**Uniaxial stress of SiGe (Ama2) as a function of strain along [100] under uniaxial stress**

The aim was to find the strain along [100] under uniaxial stress at which the uniaxial stress of SiGe (Ama2) reached 1.818 GPa, within 0.200 GPa. This was answered with PET-MAD-S 1.6 calculations in UPET. Only the settings -1.6, -0.8, +0.8 and +1.6 % were available for the runs.

A first run at +0.8 % gave 0.967 GPa. The next setting, +1.6 %, was chosen on the side indicated by the fact that more stretching needs more tensile stress, as the value so far was too low. It gave 1.895 GPa. This was close enough to 1.818 GPa, and the search was closed after two runs. By interpolation, 1.818 GPa itself corresponded to about +1.534 %.